# Matching a wanted mean nearest-neighbour distance within crystals with the zinc-blende structure

This search looks among 12 crystals with the zinc-blende structure for one whose mean nearest-neighbour distance equals 1.92 Å, within 0.03 Å. Candidates are calculated one after the other with vdW-DF-C09 in SIESTA.

Each candidate's mean atomic mass is already known. The table below lists these values.

```
candidate  mean atomic mass (u)
CdTe                      120.0
AlSb                       74.4
MgSe                       51.6
ZnSe                       72.2
InSb                      118.3
BP                         20.9
GaN                        41.9
GaSb                       95.7
SnC                        65.4
InAs                       94.9
AlP                        29.0
SiC                        20.0
```

Previous results for crystals with the zinc-blende structure point to a common trend, in which candidates with a higher mean atomic mass mostly have a larger mean nearest-neighbour distance. This trend is used to pick the next candidate.

The search begins with ZnSe, which gives 2.44 Å. Since the value is too high, a candidate with a lower mean atomic mass is chosen next. This is SiC, whose mean atomic mass is 20.0 u, and its result is 1.90 Å. With this result inside the tolerance, the crystal is identified, and the workflow stops after two runs.